# Determination of the biaxial strain in the plane normal to [001] at which CsSnI3 (cubic perovskite) attains a target band gap

For CsSnI3 (cubic perovskite), the biaxial strain in the plane normal to [001] giving a band gap of 0.46 eV, with a tolerance of 0.01 eV, was searched for. The calculations were carried out at the r2SCAN level using the unnamed plane-wave code. The accessible settings are restricted to -1.65, -0.17, 0 and +2.73 %, and no runs are possible at any other value.

The first run, at -0.17 %, gave 0.44 eV.

With the value below the target and only one run available, a second point was required. At 0 %, 0.46 eV was obtained. The tolerance is met, and the search is concluded with two runs in total.